Tuning the lattice parameter c of SnTeO4 (Cmmm) through the pressure

Which pressure brings the lattice parameter c of SnTeO4 (Cmmm) to 3.2576 Å, give or take 0.0020 Å? The answer comes from PBEsol calculations in GPAW. No values are stored for settings other than 0, 5, 10 and 15 GPa.

The search opens with a run at 0 GPa, which gives 3.2879 Å. So far the result is too high, and pressure usually shortens the lattice parameters. This points to 5 GPa as the next setting. It gives 3.2723 Å. A straight line through the last two runs reaches the target at about 9.7 GPa. The nearest available setting is 10 GPa, which gives 3.2586 Å. That result is close enough to 3.2576 Å, and the search stops after three runs.